## Finding the pressure that gives ZnNiCu2 (P4/mmm) a target c-axis product of resistivity and mean free path

At which pressure does the c-axis product of resistivity and mean free path of ZnNiCu2 (P4/mmm) reach 18.21 ×10⁻¹⁶ Ω m², within 0.04 ×10⁻¹⁶ Ω m²? Calculations with PBEsol in VASP answer this. We are restricted to runs at 0, 1.5, 3, 4.5 and 6 GPa.

At 0 GPa, the first calculation gives 18.57 ×10⁻¹⁶ Ω m².

Next comes 3 GPa, which gives 18.21 ×10⁻¹⁶ Ω m². It is chosen because the first run, made at the extreme setting, gave a value that was too high, so only settings on the opposite side are left to try. So 3 GPa is the setting we were looking for: it gives 18.21 ×10⁻¹⁶ Ω m², which meets the target, and it took two runs to get there.